### Finding the thickness of a film with (101) faces at which TiO2 (I4_1/amd) has a given surface energy

Find the thickness of a film with (101) faces for which the surface energy of TiO2 (I4_1/amd) equals 0.565 J/m², within 0.007 J/m². The calculations use HSE06 and run in the unnamed code. The allowed settings are 3.5, 7, 10.5 and 14 Å. We cannot run a calculation at any other setting.

We start at 14 Å. The result is 0.584 J/m².

Step 2. The value from the first run is too high. That run used an end setting, so all remaining settings lie on one side of it. We take 10.5 Å next. The result is 0.563 J/m². This value is close enough to the target of 0.565 J/m². The search stops here.